RbMg4ScAs4 (P2/m): the biaxial strain in the (001) plane for a given volume per atom

The task is to find the biaxial strain in the (001) plane at which RbMg4ScAs4 (P2/m) has a volume per atom of 23.96 Å³, within 0.05 Å³. The calculations use PBEsol in VASP. Results can be obtained at 0, +1, +2 and +3 % only.

The search starts at 0 %. The result is 23.33 Å³.

So far the value is too low. It is known that stretching a crystal usually gives it more volume. This points to +2 % as the next setting. The result is 23.95 Å³. At +2 %, the value of 23.95 Å³ meets the target of 23.96 Å³.